We seek, among 9 crystals that contain phosphorus, one with a band gap of 0.911 eV (tolerance 0.100 eV). Candidates are calculated one by one with HSE06@PBE in GPAW. The crystal structures had previously been relaxed with PBE.

The mean atomic mass, already known for each candidate, is listed below.

| candidate | mean atomic mass (u) |
|---|---|
| Al2GaPN2 (P2_1) | 30 |
| Ga3InP4 (Cm) | 56 |
| GaIn2P3 (Cc) | 65 |
| In6AsP5 (P3m1) | 77 |
| Ga3As2P (P6_3mc) | 65 |
| Al3Ga2As3P2 (Cm) | 51 |
| Al3In3As5P (P3m1) | 69 |
| CaBe2AsP (C2/m) | 33 |
| YPO4 (I4_1/amd) | 31 |

Among crystals that contain phosphorus, a higher mean atomic mass has mostly gone with a smaller band gap in earlier results, and we use this to choose.

Starting with Ga3As2P, the calculated band gap is 1.287 eV.

Since the value exceeds the target, we choose a higher mean atomic mass: Al3In3As5P (69 u), which gives 1.131 eV.

From the last two results, a straight line places the target at about 75 u in mean atomic mass. We take In6AsP5 (P3m1) (77 u) and obtain 0.797 eV.

After three runs, the search ends without a match. The results and the guiding rule place the wanted mean atomic mass between 69 u and 77 u, but no remaining candidate lies within these bounds. Closest was In6AsP5 (P3m1), with 0.797 eV.